### Finding the right biaxial strain in the (0001) plane for a chosen minimum direct gap in AlGa3O6 (R3)

The task is to find the biaxial strain in the (0001) plane at which AlGa3O6 (R3) has a minimum direct gap of 3.22 eV, within 0.05 eV, using LDA calculations in GPAW. Before these calculations, the crystal structures had been relaxed with r2SCAN. Not every setting is open to calculation. Runs can be carried out at 0, +1, +2 and +3 % only.

The first run, at +3 %, gives 2.84 eV. With the first run at a limit of the range and its value too low, the remaining candidates all lie on one side. Trying +2 % next gives 3.10 eV.

The last step went the right way but not far enough, so the next run goes further, to 0 %. It gives 3.54 eV. A linear estimate puts the target at about +1.5 %. With +1 % as the closest available setting, the calculation returns 3.36 eV. Neither +1 % nor +2 % lands within the tolerance, although these neighbouring settings give results on either side of 3.22 eV. The nearer one is +2 %, with 3.10 eV. Interpolating in a straight line, the target would be reached at about +1.5 %.